Among 15 crystals that contain tantalum, one with a density of 6.9 g/cm³ is sought. The tolerance is 0.3 g/cm³. Calculations run one by one with the unnamed plane-wave code and r2SCAN. The table gives the known mean atomic mass for every candidate.

| candidate | structure | mean atomic mass (u) |
|---|---|---|
| Ta3MoN2 | P3m1 | 111 |
| TaWC | R3m | 126 |
| Ta3NbSe8 | C2/m | 106 |
| ZrTiTa2W2 | Pmma | 145 |
| Ta5VC6 | P-3m1 | 86 |
| TaMoN2 | P-6m2 | 76 |
| Sr3Ta2O8 | R-3m | 58 |
| TaWSi | P3m1 | 131 |
| Ta2NbN3 | Amm2 | 83 |
| TaNbSi | P3m1 | 101 |
| TiTaSi2 | P4/mmm | 71 |
| TaAl3 | I4/mmm | 65 |
| Zr3TaC4 | Cmmm | 63 |
| TaVN | P4/nmm | 82 |
| Ba5Ta2Nb2O15 | P-3m1 | 61 |

For crystals that contain tantalum, the mean atomic mass and the density tend to rise together. A higher mean atomic mass usually means a higher density. The search uses this pattern.

The first candidate is TiTaSi2. Its density comes out as 8.0 g/cm³. The target is lower. Hence Ba5Ta2Nb2O15 is tried, whose mean atomic mass is lower at 61 u. Its value is 7.1 g/cm³. This result meets the target of 6.9 g/cm³. The search ends with this crystal.